# Selection among crystals of space group Cm that contain nitrogen by minimum direct gap

The aim is to find, among 13 crystals of space group Cm that contain nitrogen, a crystal whose minimum direct gap equals 0.51 eV to within 0.07 eV. Candidates are evaluated successively by PBEsol calculations with GPAW 26.7.0. Prior to these calculations, all structures had been relaxed using PBE. Known values of mean atomic mass for the candidates are given below.

```
candidate   mean atomic mass (u)
YAl2N3                        31
Al3Ga2InN6                    35
Y3Al3In2N8                    43
YAl2In2N5                     44
YAlInN3                       45
YGaN2                         47
AlGa5N6                       38
YAl2In3N6                     48
Al2GaN3                       28
YAlGaN3                       38
B6PN5                         14
AlGa2In3N6                    50
AlGaInN3                      42
```

The choice of the next candidate is informed by earlier results for crystals of space group Cm that contain nitrogen, in which the minimum direct gap tends to be smaller where the mean atomic mass is higher. For the first candidate, Y3Al3In2N8, the calculation yields 1.43 eV. The value lies above the target. The next candidate, AlGa2In3N6, has a higher mean atomic mass of 50 u and gives 0.53 eV. Its result meets the target of 0.51 eV, so this is the crystal that was looked for.